## Finding the pressure that gives RbGeI3 (cubic perovskite) the lattice parameter a we want

Which pressure gives RbGeI3 (cubic perovskite) a lattice parameter a of 5.947 Å, to within 0.010 Å? We find out by calculating with CHGNet 0.3.0 in the chgnet package. The settings we can actually compute are 0, 0.5, 1, 1.5 and 2 GPa, and that is the full list.

The first run, at 0 GPa, gives 5.997 Å. Right now we are too high. Here the physics helps: pressure usually shortens the lattice parameters. That points us to 0.5 GPa, which gives 5.942 Å.

That is within the tolerance, so we stop here after two runs. We can interpolate between the runs to find where exactly 5.947 Å falls: at about 0.455 GPa.